### A search through crystals that contain phosphorus for a specific band gap

To find which of 12 crystals that contain phosphorus has a band gap of 1.265 eV within 0.050 eV, I calculated the band gap for one candidate at a time with PBE in Quantum ESPRESSO. Before these calculations, the structures had been relaxed with a different method, PBEsol. The mean atomic mass of each candidate, known in advance, is listed here.

```
candidate   structure  mean atomic mass (u)
K4BeP2           R-3m                  32.5
AlTlPN            R3m                  69.1
CdPdP4             Pc                  57.1
Li6AsPO8           Pm                  17.2
Al7InP8           R3m                  34.5
Al2Ga5As6P        R3m                  63.1
Al2PN              Cm                  24.7
TlSbPBr           R3m                 109.3
Al2GaIn4P7        R3m                  57.1
SrCaPBr        P4/mmm                  59.6
AlIn3P4         P-4m2                  61.9
Al2GaAs2P        P3m1                  50.8
```

Earlier results for crystals that contain phosphorus show that those with a higher mean atomic mass mostly have a smaller band gap. That is a useful guide when choosing the next candidate.

First up is AlTlPN, with a band gap of 0.000 eV.

We are below the target, so I chose Al2GaAs2P, which has a lower mean atomic mass (50.8 u). The calculation gives 1.284 eV.

The answer is Al2GaAs2P, with 1.284 eV, found after two runs.